Among 11 crystals of three elements, we look for a Debye temperature of 134 K, give or take 20 K. The candidates are calculated one after another using PBEsol in VASP 6.6.1. Earlier work has given us the volume per atom for all candidates, shown in the following table.

| candidate | structure | volume per atom (Å³) |
|---|---|---|
| K2SnBr6 | Fm-3m | 32.40 |
| Zn4Te3O | P-43m | 23.06 |
| Cr3GaN | Pm-3m | 10.78 |
| Ta2AlCu | P4/mmm | 15.47 |
| LiHgAs | half-Heusler | 20.55 |
| RbNbO3 | cubic perovskite | 13.05 |
| Ca3PbF8 | Pm-3m | 14.26 |
| Cu3AgCl4 | P-43m | 20.10 |
| Al4Sb3As | Amm2 | 27.66 |
| Na4H3I | Pm-3m | 22.25 |
| ZrSiO4 | Cmmm | 10.30 |

Earlier results for crystals of three elements show that those with a larger volume per atom mostly have a lower Debye temperature. We use this to guide the choice.

For Ta2AlCu, the first candidate, we obtain 323 K.

That is too high, so the next candidate should have a larger volume per atom: Na4H3I, with 22.25 Å³. It gives 285 K.

We need to come down, so we try a larger volume per atom: Al4Sb3As at 27.66 Å³, which gives 299 K.

The rule of thumb does not hold for Al4Sb3As, whose result moved away from the target. Other factors besides the volume per atom matter, so we carry on. With the result above the target, the next choice is K2SnBr6, which has a larger volume per atom of 32.40 Å³. Its result is 136 K.

That matches the target of 134 K, so this is the crystal we were looking for, found after four runs.